## Searching crystals of three elements for a target formation energy

Among 13 crystals of three elements, we searched for one with a formation energy of -0.24 eV/atom, within 0.04 eV/atom, calculating the formation energy with PBE in SIESTA 5.4.2 for one candidate at a time. Each candidate is listed below together with its known mean atomic mass.

\begin{tabular}{lrr}
\hline
candidate & structure & mean atomic mass (u) \\
\hline
HfGaHg & P-6m2 & 149.60 \\
Ni3PtMo4 & P4/mmm & 94.37 \\
ScCrC2 & P6\_3/mmc & 30.24 \\
MnCoAs & half-Heusler & 62.93 \\
Ni2PF & P3m1 & 41.84 \\
TaNb3N4 & Cmmm & 64.46 \\
NiPdGe2 & P2\_1/m & 77.59 \\
Y3ScO6 & P3m1 & 40.77 \\
TaWC & C2/m & 125.60 \\
NaCu3O2 & R-3m & 40.94 \\
NiPdGe & P3m1 & 79.25 \\
TiTaRe2 & P4mm & 150.31 \\
BiSeI & Pnma & 138.28 \\
\hline
\end{tabular}

Among crystals of three elements, a higher mean atomic mass had mostly gone with a higher formation energy in earlier results, and this was used to select the next candidate.

First, -0.44 eV/atom was obtained for ScCrC2.

This result was too low, so a crystal with a higher mean atomic mass was taken next: Y3ScO6, with 40.77 u, gave -3.57 eV/atom.

The result for Y3ScO6 moved away from the target, contrary to the rule of thumb, so the mean atomic mass did not determine the outcome alone. The search continued. As the result was too low, TiTaRe2 followed, with a higher mean atomic mass of 150.31 u. It gave -0.22 eV/atom.

The result met the target of -0.24 eV/atom within the tolerance, and this crystal was taken as the one sought.